HfSiC2 (R3m): adjusting biaxial strain in the (0001) plane to reach a prescribed band gap

Calculations with HSE06, performed in VASP, are used to determine the biaxial strain in the (0001) plane at which the band gap of HfSiC2 (R3m) equals 2.10 eV to within 0.01 eV. The crystal structures used in these calculations had previously been relaxed with r2SCAN. Within this study, a crystal can be evaluated at -2.4, -1.2, 0, +1.2 and +2.4 % only.

The search begins at 0 %, where the result is 2.05 eV. This is below the target, and a single run does not show in which direction to move. A second run is therefore made at -2.4 %, giving 1.97 eV.

A straight line through the last two results reaches the target at about +1.5 %. The nearest available setting, +1.2 %, gives 2.10 eV. The result lies within the tolerance, so the search is concluded.